Among 16 point defects in crystals that contain mercury, we look for one with a change in volume per atom within 0.200 % of 9.936 %. Calculations with MACE-MPA-0 in MACE are run for one candidate at a time. The distance to the site's neighbours of the candidates, from earlier calculations, is as follows.

```json
[
  {"candidate": "Cd5Hg2Te6Se", "crystal structure": "Imm2", "defect": "Sb-doped, cell of 28 atoms", "mean distance to neighbours (Å)": 2.81},
  {"candidate": "HgTe", "crystal structure": "zinc blende", "defect": "25% Sb", "mean distance to neighbours (Å)": 3.07},
  {"candidate": "Cd3Hg3Te2SeS3", "crystal structure": "P31m", "defect": "Au-doped, cell of 36 atoms", "mean distance to neighbours (Å)": 2.67},
  {"candidate": "Cd3Hg2Te5", "crystal structure": "R3m", "defect": "Sb-doped, cell of 30 atoms", "mean distance to neighbours (Å)": 2.82},
  {"candidate": "HgPt3", "crystal structure": "Cu3Au type", "defect": "Au-doped, cell of 32 atoms", "mean distance to neighbours (Å)": 2.85},
  {"candidate": "ZnHg3Se2S2", "crystal structure": "Pmm2", "defect": "Br-doped, cell of 32 atoms", "mean distance to neighbours (Å)": 2.91},
  {"candidate": "CdHg5Te6", "crystal structure": "P1", "defect": "16.7% Bi", "mean distance to neighbours (Å)": 3.00},
  {"candidate": "CdHg6Te5Se2", "crystal structure": "R3m", "defect": "20% Sb", "mean distance to neighbours (Å)": 2.83},
  {"candidate": "CdHg2Te3", "crystal structure": "P3m1", "defect": "Br-doped, cell of 24 atoms", "mean distance to neighbours (Å)": 3.17},
  {"candidate": "Zn2Cd2HgS5", "crystal structure": "R3m", "defect": "Cu-doped, cell of 40 atoms", "mean distance to neighbours (Å)": 2.39},
  {"candidate": "In2HgS4", "crystal structure": "I4_1/amd", "defect": "Si-doped, cell of 28 atoms", "mean distance to neighbours (Å)": 2.40},
  {"candidate": "ZnHgTeS", "crystal structure": "R3m", "defect": "Li-doped, cell of 28 atoms", "mean distance to neighbours (Å)": 2.59},
  {"candidate": "Mg4HgS5", "crystal structure": "R3m", "defect": "Cl-doped, cell of 30 atoms", "mean distance to neighbours (Å)": 2.79},
  {"candidate": "Cd3Hg3Te4S2", "crystal structure": "Pm", "defect": "Sb-doped, cell of 24 atoms", "mean distance to neighbours (Å)": 2.80},
  {"candidate": "Cd2HgTe3", "crystal structure": "P3m1", "defect": "Se-doped, cell of 24 atoms", "mean distance to neighbours (Å)": 2.75},
  {"candidate": "CdHgTeS", "crystal structure": "P2", "defect": "P-doped, cell of 24 atoms", "mean distance to neighbours (Å)": 2.58}
]
```

The choice is guided by earlier results for point defects in crystals that contain mercury, in which a larger distance to the site's neighbours mostly comes with a larger change in volume per atom. Our first choice is Li-doped ZnHgTeS, and its change in volume per atom is -1.541 %. To bring the value up, we pick a crystal whose distance to the site's neighbours is larger: HgTe with 25% Sb, at 3.07 Å. The result is 10.058 %. Its value matches the target of 9.936 % within the tolerance, and the search stops after two runs.